# Finding the right minimum direct gap among crystals that contain indium

The task: among 15 crystals that contain indium, find one whose minimum direct gap is 0.68 eV, within 0.05 eV. We run LDA in SIESTA for one crystal at a time. The crystal structures were relaxed beforehand with a different method, PBE. Each candidate comes with a known mean atomic mass, listed here:

| candidate | mean atomic mass (u) |
|---|---|
| AlIn3O6 (Cm) | 46.74 |
| In2CuSe3Br (P1) | 87.14 |
| Al2GaInP4 (Pm) | 45.30 |
| AlIn3As2P2 (Pmm2) | 72.90 |
| AlIn2BN4 (Pm) | 40.43 |
| AlIn2BN4 (Cm) | 40.43 |
| Sc2AlInN4 (I-4m2) | 35.97 |
| Sc3InN4 (P4/mmm) | 38.21 |
| InGaZnO4 (R3m) | 44.85 |
| AlGaIn2N4 (Cm) | 47.80 |
| Sc3InN4 (R-3m) | 38.21 |
| Sc4GaInN6 (C2/m) | 37.37 |
| Al2Ga3In3P8 (P3m1) | 53.46 |
| ScAlIn2N4 (Cm) | 44.70 |
| ScAlInN3 (Imm2) | 38.13 |

To choose, we use what earlier results show for crystals that contain indium. Those with a higher mean atomic mass mostly have a smaller minimum direct gap. Our first calculation is for AlIn2BN4 (Pm). It gives 0.89 eV. This is too high, so we go to a crystal with a higher mean atomic mass. That is AlIn3O6, with 46.74 u. Its result is 0.84 eV. From the last two results, a straight line points to a mean atomic mass of roughly 66.93 u. We take AlIn3As2P2, with 72.90 u, as the closest. It gives 0.29 eV. The linear estimate from the last two results is a mean atomic mass of about 54.35 u. Al2Ga3In3P8, at 53.46 u, is the nearest one left. Its result is 0.69 eV. That is close enough to 0.68 eV. This crystal is the one we wanted.